For ZnSiAs2 (I-42d), we search for the strain along [001] under uniaxial stress that gives a volume per atom of 21.464 Å³ within 0.010 Å³, using PBEsol in VASP 6.6.1. Runs exist only at the following settings: 0, +1.2, +2.4 and +3.6 %.

The first run, at 0 %, gives 21.379 Å³. The value so far is too low. Since stretching a crystal usually gives it more volume, the search moves to +2.4 %, which gives 21.561 Å³.

A straight line through the last two runs reaches the target at about +1.1 %. The nearest available setting is +1.2 %, which gives 21.468 Å³. With this result inside the tolerance, the search is complete.